The question for LiCoO2 (R-3m) is this: at which pressure does its Young's modulus come to 278 GPa, within 4 GPa? Calculations with PBEsol in Quantum ESPRESSO will tell us. The only settings at which we can run the calculation are 0, 5, 10 and 15 GPa.

We begin at 15 GPa, where the calculation yields 302 GPa. The first run was made at one end of the range of settings, and its value came out too high. Only settings on one side of it are left to try, so we turn next to 10 GPa, which gives 280 GPa. The result therefore lies close enough to the target of 278 GPa, and we stop after two runs.